The goal is a band gap of 1.342 eV, within 0.100 eV, found among 8 crystals of space group I4/m that contain oxygen. The band gap of each candidate is calculated in turn with PW91 in SIESTA. Here is the mean nearest-neighbour distance of each candidate, from earlier calculations.

```
candidate  mean nearest-neighbour distance (Å)
Sr2HfPbO6                               2.2017
Sr2ScVO6                                2.0666
Sr2ZrHfO6                               2.2008
Sr2ZrTiO6                               2.1238
Sr2HfTiO6                               2.1238
Ti4O5                                   2.0448
Sr2HfNbO6                               2.1725
Sr2HfSnO6                               2.1925
```

In earlier results for crystals of space group I4/m that contain oxygen, the band gap was mostly larger where the mean nearest-neighbour distance was larger. This helps decide which candidate to try.

We start with Sr2HfSnO6 and get 3.605 eV.

The result is too high. We move to Sr2HfTiO6, whose mean nearest-neighbour distance is smaller at 2.1238 Å, and get 2.640 eV.

That is above the target. A crystal with a smaller mean nearest-neighbour distance should help, so Sr2ScVO6 (2.0666 Å) is next, giving 1.359 eV.

This crystal meets the target, and we stop.